The ionisation energy of AlBPN (P3m1) as a function of thickness of a film with (11-20) faces: locating a target value

Our question concerns AlBPN (P3m1): which thickness of a film with (11-20) faces yields an ionisation energy of 5.47 eV within 0.02 eV? We proceed by running BEEF-vdW calculations in VASP. Before these calculations, the structures were relaxed using HSE06, which is not the method used for the values here. Since calculations could be done at 4.7, 6.3, 7.9 and 9.5 Å only, the question must be answered among these values.

We begin at 9.5 Å and obtain 5.31 eV. Starting from the end of the range gave a value that was too low. That leaves settings on one side only. With 7.9 Å the result is 5.47 eV. This is within the tolerance, so the search ends here.